A chosen mean nearest-neighbour distance for Al2O3 (R-3), reached by varying the strain along [0001] under uniaxial stress

The aim is to find the strain along [0001] under uniaxial stress at which Al2O3 (R-3) has a mean nearest-neighbour distance of 1.854 Å, to within 0.001 Å. The runs use MACE-MPA-0+D3(BJ) in MACE. The available settings are -1, 0, +1 and +2 %, and no others.

The first run, at 0 %, gives 1.851 Å. So far the result is too low. We know that stretching a crystal usually moves its atoms apart. That points to +1 %, which gives 1.854 Å. That is within the tolerance, so the search stops here.